Screening of crystals of space group P3m1 for density

Which of 14 crystals of space group P3m1 has a density of 5.69 g/cm³, within 0.30 g/cm³? The density is calculated for one candidate at a time with MACE-MPA-0 in MACE. Each candidate's mean atomic mass, known in advance, is given below.

| candidate | mean atomic mass (u) |
|---|---|
| ZrSi2GeO8 | 29.00 |
| Al3CoCu | 40.69 |
| CaGaSnH | 57.38 |
| ZrHf2C2N | 81.04 |
| CrRuWN3 | 63.15 |
| Si2GeSn | 61.88 |
| HfTa3Nb2N6 | 82.60 |
| MgZnCd2S4 | 55.34 |
| Mo2Si3C5 | 33.62 |
| MgCdNF | 42.43 |
| LaTiO3 | 46.95 |
| BaSrMnSnO6 | 49.46 |
| AlGa5SbAs5 | 72.66 |
| ZnS | 48.72 |

Among crystals of space group P3m1, a higher mean atomic mass has mostly gone with a higher density in earlier results. The choice of candidates follows this rule.

For Mo2Si3C5, the first candidate, the density comes out as 4.89 g/cm³. To raise the result, MgCdNF, with a higher mean atomic mass of 42.43 u, is calculated next: 4.36 g/cm³. The value for MgCdNF runs against the expected trend, and mean atomic mass alone does not determine the outcome. Since the value is too low, BaSrMnSnO6 follows, with its higher mean atomic mass of 49.46 u. The result is 5.43 g/cm³. The search ends here, as this crystal fulfils the requirement.